Search among crystals of four elements for a specified effective electron mass

Question: which of 11 crystals of four elements has an effective electron mass of 0.191 mₑ, within 0.010 mₑ? The effective electron mass is calculated for one candidate at a time with r2SCAN in the unnamed code. For each candidate, the band gap is already known from earlier calculations:

```
candidate    structure  band gap (eV)
Al3Ga2InP6        P31m           1.86
Cs3Sn2PbBr9      P-3m1           1.06
ZnAlNO          Pca2_1           2.74
Ga2InAg3S6        C2/m           1.40
KMg2InS4         I-42m           2.94
ZrSnPb2O6       P4/mmm           2.88
MgZnSi2O6           R3           5.46
Al2B3P2N3           Cm           1.10
LuGaIn2O6           R3           2.74
YScAl2O6         P-3m1           4.67
ZnCd4Te4Se         R3m           0.88
```

As earlier results for crystals of four elements show, a larger band gap usually means a larger effective electron mass. Candidates are chosen with this in mind.

1. Starting with Cs3Sn2PbBr9 gives an effective electron mass of 0.169 mₑ.
2. Too low. Moving to a larger band gap, the next candidate is Ga2InAg3S6 (1.40 eV), which gives 0.188 mₑ.

Since this crystal fits, the search stops after two runs.